# Matching a wanted maximum atomic spin moment within a set of crystals of space group F-43m

This search looks among 11 crystals of space group F-43m for one with a maximum atomic spin moment of 2.962 μB, within 0.070 μB. Candidates are calculated one by one with PBEsol in FLEUR. Relaxation of the structures was done earlier, with r2SCAN.

The table below shows the density of states near the Fermi level for each candidate. The values come from earlier calculations.

```json
[
  {"candidate": "Fe2RuSn", "DOS within 0.2 eV of the Fermi level (states/eV per atom)": 0.67},
  {"candidate": "InCoAgAu", "DOS within 0.2 eV of the Fermi level (states/eV per atom)": 1.07},
  {"candidate": "Fe2CoSi", "DOS within 0.2 eV of the Fermi level (states/eV per atom)": 0.41},
  {"candidate": "Fe2IrSn", "DOS within 0.2 eV of the Fermi level (states/eV per atom)": 0.61},
  {"candidate": "Fe2CoSn", "DOS within 0.2 eV of the Fermi level (states/eV per atom)": 0.74},
  {"candidate": "Fe2PtSn", "DOS within 0.2 eV of the Fermi level (states/eV per atom)": 0.57},
  {"candidate": "Fe2CoGe", "DOS within 0.2 eV of the Fermi level (states/eV per atom)": 0.53},
  {"candidate": "Ni2CuAg", "DOS within 0.2 eV of the Fermi level (states/eV per atom)": 1.30},
  {"candidate": "Fe2CoPb", "DOS within 0.2 eV of the Fermi level (states/eV per atom)": 0.86},
  {"candidate": "GaFe2Co", "DOS within 0.2 eV of the Fermi level (states/eV per atom)": 0.87},
  {"candidate": "Fe2NiSn", "DOS within 0.2 eV of the Fermi level (states/eV per atom)": 0.77}
]
```

We choose candidates using a trend in earlier results for crystals of space group F-43m. In these, the maximum atomic spin moment is mostly smaller when the density of states near the Fermi level is higher. The search begins with InCoAgAu. Its maximum atomic spin moment is 1.247 μB. Since the value is too low, we move to a lower density of states near the Fermi level. The candidate is Fe2PtSn (0.57 states/eV per atom), which gives 2.918 μB. The result is close enough to the target of 2.962 μB. This crystal is the answer, found after two runs.